Finding the right pressure for the volume per atom of Co2Pd2IrSi5 (P4mm)

At what pressure does the volume per atom of Co2Pd2IrSi5 (P4mm) reach 12.32 Å³, within 0.03 Å³? Calculations with r2SCAN in VASP 6.6.1 answer the question. The calculations could be run only at 0, 3, 6 and 9 GPa.

We start at 0 GPa. The result is 12.38 Å³.

The value stands too high at this point. Because pressure lowers the volume per atom, the right move is clear. The search goes to 6 GPa. There it finds 12.05 Å³.

Between 0 GPa and 6 GPa, the value crosses the target. The next step is 3 GPa, within that interval. It returns 12.21 Å³.

No setting hits the target. The results for 0 GPa and 3 GPa, two neighbouring settings, bracket 12.32 Å³. Both miss by more than the tolerance. The nearest is 0 GPa, which gives 12.38 Å³. Drawing a straight line between the two results puts the target at roughly 1.1 GPa.